The task is to find, among 12 crystals of three elements, a crystal whose band gap is 1.451 eV within 0.200 eV. We use LDA in GPAW and calculate one candidate after the other. Before these calculations, all structures were relaxed with r2SCAN.

We already know the mean atomic mass of all candidates. They are listed below.

```
candidate  structure  mean atomic mass (u)
HfNi4P2     P4_2/mnm                 67.89
Zr2TaGe6        C222                 88.80
BaTiO3          P4mm                 46.64
YAlO3           R-3c                 32.78
TiZnH6          R-3m                 14.91
LaInAg2      Heusler                117.37
In6AsP5         C222                 76.56
ZrTiO4          R-3m                 33.85
CdSnS2         P-4m2                 73.81
Zn2BeS3         P3m1                 39.33
ScAlO3           R32                 23.99
Ge2PbSe3        Immm                 98.23
```

Earlier results tell us something useful here: among crystals of three elements, the band gap is mostly smaller when the mean atomic mass is higher. The choice of candidates follows this trend. Our first run is for Zn2BeS3, which gives 2.570 eV. Too high. Next is BaTiO3, whose mean atomic mass is higher, at 46.64 u. Its result is 1.643 eV. That meets the target of 1.451 eV within the tolerance, so this is the crystal we wanted.